We calculate the elastic constant C13 of 8 crystals of space group R3 one by one with PET-OMat-S+D3(BJ) in UPET until one reaches 112.3 GPa within 4.0 GPa.

Earlier calculations provide the volume per atom of each candidate, listed below.

\begin{tabular}{lr}
\hline
candidate & volume per atom (Å³) \\
\hline
Ge3Sn3N8 & 13.24 \\
VAl3O6 & 9.08 \\
Si3Ge3N8 & 10.48 \\
Y2GaN3 & 15.38 \\
TiPbBr6 & 31.98 \\
TiPbI6 & 38.71 \\
AlGa4InAs6 & 23.78 \\
TiPbCl6 & 27.64 \\
\hline
\end{tabular}

Earlier results for crystals of space group R3 show that those with a larger volume per atom mostly have a lower elastic constant C13, and this guides the choice. For TiPbCl6, the first candidate, we get 5.7 GPa. The last value lies below the target, so the next candidate needs a smaller volume per atom. We choose VAl3O6 (9.08 Å³), which gives 126.8 GPa. A linear estimate from the last two results suggests a volume per atom of roughly 11.30 Å³. The closest remaining candidate is Si3Ge3N8, with 10.48 Å³, whose calculation yielded 114.5 GPa. With this result the crystal matches 112.3 GPa, and the search stops after three runs.